The search covers 8 crystals of space group I2_12_12_1 that contain arsenic, with a target effective electron mass of 0.056 mₑ and a tolerance of 0.010 mₑ. Calculations are made with r2SCAN in VASP, one candidate at a time.

The minimum direct gap of each candidate is known from earlier calculations and is listed below.

```
candidate  minimum direct gap (eV)
MgSiSbAs                     1.006
AlBAs2                       1.204
ZnSnAsP                      0.756
CdSiSbAs                     0.489
ZnSiSbAs                     0.681
MgSiAsP                      1.558
MgSnAsP                      1.367
AlGaSbAs                     1.123
```

The choice is guided by a trend seen in earlier results for crystals of space group I2_12_12_1 that contain arsenic: the minimum direct gap and the effective electron mass mostly rise together.

The search starts with MgSiAsP, for which 0.344 mₑ is obtained. Too high. A smaller minimum direct gap is chosen next, that of ZnSiSbAs (0.681 eV), which yields 0.089 mₑ. A linear estimate from the last two results places the target near a minimum direct gap of 0.568 eV. The closest remaining candidate, CdSiSbAs at 0.489 eV, yields 0.056 mₑ. The search among the crystals ends here, since this one fulfils the condition.